For HfGe3Pb5C3 (P3m1), the goal is a mean nearest-neighbour distance of 2.394 Å within 0.004 Å, and the pressure that gives it is sought through PET-OMAD-S calculations in UPET. Only the settings 0, 2, 4 and 8 GPa were available for the runs.

Starting at 0 GPa, the calculation gives 2.480 Å. So far the result is too high, and because pressure usually brings the atoms closer together, the search moves to 2 GPa. There the calculation gives 2.453 Å. The last two runs, joined by a straight line, point to about 6.4 GPa. The run is made at 8 GPa, the nearest available setting, with a result of 2.395 Å. This is within the tolerance, and the search ends after three runs.